Finding the biaxial strain in the (010) plane that gives InAg2Sn (Cmmm) the wanted Fermi velocity

Question: which biaxial strain in the (010) plane brings the Fermi velocity of InAg2Sn (Cmmm) to 10.3 ×10⁵ m/s, within 0.1 ×10⁵ m/s? We use PBE calculations in Quantum ESPRESSO 7.5 to find out. Only the settings -1, 0, +1 and +2 % can be used for the runs.

The first run is at +1 %. It gives 10.8 ×10⁵ m/s. Too high. With only one run, the direction is unknown. So we try 0 % next and get 11.1 ×10⁵ m/s. A straight line through the last two points crosses the target near +2.7 %. The closest setting we can run is +2 %. It gives 10.3 ×10⁵ m/s. That meets the target of 10.3 ×10⁵ m/s. No more runs are needed.